The aim was to find the biaxial strain in the (100) plane at which the mean nearest-neighbour distance of CdHgTeS (P2) reached 2.653 Å, within 0.001 Å. This was answered with PET-OMat-S calculations in UPET 0.3.1. No runs were possible between or beyond the listed settings, which were -1.5, 0, +1.5 and +3 %.

The first run, at 0 %, gave 2.639 Å. The result up to this point was too low, and stretching a crystal usually moves its atoms apart. The search therefore went on with +3 %, which gave 2.652 Å. That met the target of 2.653 Å within the tolerance, so the search stopped.